The biaxial strain in the (001) plane is sought at which the volume per atom of PdPt3Si3Ge (Pm) comes to 15.87 Å³ (tolerance 0.02 Å³). Method: PBE in CP2K 2026.2. The search is restricted to the settings -0.8, 0, +0.8 and +1.6 %.

The run at 0 % comes out at 15.74 Å³. Value too low. Since stretching a crystal usually gives it more volume, next: +1.6 %, giving 16.00 Å³.

A straight line through the last two runs reaches the target near +0.80 %. The nearest available setting, +0.8 %, gives 15.87 Å³. The result is close enough to 15.87 Å³, so the search is complete after three runs.